Finding a crystal with a required Debye temperature among crystals of space group Imm2

In this example we ask which of 10 crystals of space group Imm2 has a Debye temperature of 270 K, within 10 K. The Debye temperature is calculated for one candidate at a time, using MACE-MPA-0+D3(BJ) in MACE 0.3.16. We start from earlier calculations, which provide the volume per atom of each candidate. The following table summarizes them.

```
candidate  volume per atom (Å³)
HfTiSn2O8                 11.98
In2BP3                    20.16
Al3As2P                   21.83
Al4GaP5                   20.17
Ga2BP3                    16.88
Al3BiAs2                  25.19
Ga2InN3                   12.66
HfTi2SnO8                 11.49
Zn3Be2O5                   9.69
CdHg4Te5                  35.30
```

Earlier results for crystals of space group Imm2 show that those with a larger volume per atom mostly have a lower Debye temperature. We use this trend to guide our choice. To begin with, we calculate CdHg4Te5 and find a Debye temperature of 133 K. Since the value is too low, the next candidate should have a smaller volume per atom. We take Al3BiAs2 (25.19 Å³) and find 266 K. Its value matches the target of 270 K within the tolerance, so this crystal is the one we sought.